**Setting the volume per atom of BaSrHf2O6 (Amm2) by biaxial strain in the (001) plane**

Calculations with LDA in VASP 6.6.1 were run to find the biaxial strain in the (001) plane that brings the volume per atom of BaSrHf2O6 (Amm2) to 13.849 Å³, within 0.030 Å³. Calculations can only be run at -1, 0, +1 and +2 %.

At 0 %, the first run gives 13.682 Å³. Because stretching a crystal usually gives it more volume, a value that is too low calls for a move toward +1 %. The run there gives 13.860 Å³. With this, the search is complete after two runs. For exactly 13.849 Å³, interpolation between the runs suggests a setting of about +0.94 %.